## Finding the biaxial strain in the (001) plane that gives SiGe (zinc blende) the mean nearest-neighbour distance we want

This example shows how to search for the biaxial strain in the (001) plane that brings the mean nearest-neighbour distance of SiGe (zinc blende) to 2.388 Å, within 0.001 Å. Each run is an r2SCAN calculation in VASP 6.6.1. We are limited to a fixed set of settings here, namely -2.4, -1.6, -0.8 and 0 %, so no other values can be chosen.

At 0 %, the first run comes out at 2.405 Å.
With the value currently too high, we can use the fact that stretching a crystal usually moves its atoms apart. This points us to -1.6 %, which gives 2.388 Å.
This is within the tolerance, so the search ends here.